It is to be found which of 9 crystals of four elements reaches a Debye temperature of 199 K to within 20 K. For this, MACE-MPA-0 calculations in MACE are run on one candidate at a time. Below, the candidates are listed together with their volume per atom, known from earlier calculations.

| candidate | structure | volume per atom (Å³) |
|---|---|---|
| MgCuSeS | P3m1 | 22.4 |
| Li2TaSbO6 | R-3 | 10.9 |
| Mg2NbGeO6 | R3 | 10.8 |
| GaIn2Cu3O6 | P-3m1 | 13.4 |
| Mn2GaAgTe4 | I-42m | 32.2 |
| MgZn4CdO6 | P2/m | 10.7 |
| TaAlCoCu | P4mm | 13.4 |
| ZrSi2SnO8 | Pm | 10.4 |
| NaLiAl2S4 | C222_1 | 22.3 |

The selection is guided by a trend seen in earlier results for crystals of four elements: where the volume per atom is larger, the Debye temperature is mostly lower. A first calculation was made for TaAlCoCu, giving 390 K. The last result lies above the target, which points to a crystal with a larger volume per atom. NaLiAl2S4, at 22.3 Å³, produces 294 K. Drawing a straight line through the last two results gives a volume per atom of about 31.1 Å³ for the target. Among those left, Mn2GaAgTe4 (32.2 Å³) is nearest, and it yielded 167 K. To bring the result up, a candidate with a smaller volume per atom is needed. The next calculation is for MgCuSeS, with a volume per atom of 22.4 Å³, and gives 203 K. With this result, the crystal sought is identified, and the search is stopped.